This search looks for the strain along [1-100] under uniaxial stress that brings the volume per atom of AlBP2 (P3m1) to 16.326 Å³ (tolerance 0.030 Å³). Calculations use PET-OMat-S in UPET 0.3.1. The available settings are limited to -3, -1.5, 0, +1.5 and +3 %, and the answer must be sought among these.

At 0 % the first run comes out at 16.148 Å³. With the value too low and knowing that stretching a crystal usually gives it more volume, we step over to +1.5 %. That run gives 16.309 Å³. This falls within the tolerance of the target, and the search ends after two runs.